Suppose we want the mean nearest-neighbour distance of BiSbSe3 (single layer) to be 2.905 Å, give or take 0.002 Å. What biaxial strain in its plane is needed? Calculations with PBE, using VASP 6.6.1, will tell us. You cannot pick any setting you like, though. A run can be carried out at -1.2, 0, +1.2 and +2.4 % only.

We begin at 0 %, which gives 2.884 Å.

With the value currently too low, we can use the fact that stretching a crystal usually moves its atoms apart. This points us to +2.4 %, which gives 2.906 Å. That is close enough to the target of 2.905 Å, and we can stop.